The question was at which thickness of a film with (11-20) faces the mean nearest-neighbour distance of NbMoN2 (P-6m2) would reach 2.06 Å, within 0.01 Å, and we answered it with PBEsol calculations in VASP. Only the settings 4.4, 5.9, 7.3 and 8.8 Å are admissible for the calculations.

At 7.3 Å, the starting point, the calculation gave 2.08 Å. That was too high, and from one run we could not tell which way to move, so we ran a second one at 4.4 Å. It gave 2.02 Å.

Since 4.4 Å and 7.3 Å bracketed the target, we ran at 5.9 Å, in between, and got 2.06 Å. That was within the tolerance, so we stopped there.